## The volume per atom of crystals of space group Pm and the selection of a candidate

The search covered 15 crystals of space group Pm, and the aim was a volume per atom of 29.547 Å³, within 0.400 Å³. The volume per atom was obtained for each candidate in turn with PBE+D3(BJ) in VASP. For every candidate, the mean atomic mass had been known beforehand. The values are given below.

| candidate | mean atomic mass (u) |
|---|---|
| Bi2Sb2Te2Se3S | 119 |
| NbW3Te2Se6 | 114 |
| NbW3Te5Se3 | 127 |
| HfPdTe2Se2 | 116 |
| LuNbP2I2 | 97 |
| VMo3Se2S6 | 57 |
| ZrHfSe3O3 | 69 |
| W3MoTe4Se4 | 123 |
| W2Mo2Te5SeS2 | 112 |
| NbRe3Se4S4 | 91 |
| NbAlAs2Br2 | 72 |
| Bi3SbTe3Se3 | 137 |
| TaMo3Se3S5 | 72 |
| NbW3Se5S3 | 95 |
| GaGeSnSb3Te8 | 118 |

For crystals of space group Pm, earlier work had found that the volume per atom tended to be larger when the mean atomic mass was higher. This served as a guide in choosing candidates. The first candidate was W2Mo2Te5SeS2, whose volume per atom came out at 22.061 Å³. As the value was below the target, Bi3SbTe3Se3 was calculated next, having a higher mean atomic mass, 137 u. It gave 30.391 Å³. A linear estimate from the last two results placed the target near a mean atomic mass of 134 u. The closest remaining candidate was NbW3Te5Se3, with 127 u, which gave 22.991 Å³. At this stage the search was ended, having found no crystal that met the requirement. The guiding rule, applied to the results so far, called for a mean atomic mass between 127 u and 137 u. The untried candidates were examined and none lay within those bounds. Bi3SbTe3Se3 had given the nearest result, with 30.391 Å³.